### Strain along a shortest lattice vector under uniaxial stress required for a given band gap in Hf2Se3S (single layer)

The strain along a shortest lattice vector under uniaxial stress at which Hf2Se3S (single layer) attains a band gap of 0.507 eV, within 0.004 eV, is sought through calculations with PBEsol in GPAW. Values exist only at -1.6, -0.8, 0, +0.8 and +1.6 %, with no intermediate settings.

The search starts at 0 %, with 0.450 eV. This is too low, and the direction is not yet known, so a second run is made at -0.8 %, giving 0.378 eV.

By a straight line through the two latest runs, the target lies at about +0.63 %, so +0.8 % is next, giving 0.506 eV. This meets the target within the tolerance and concludes the search.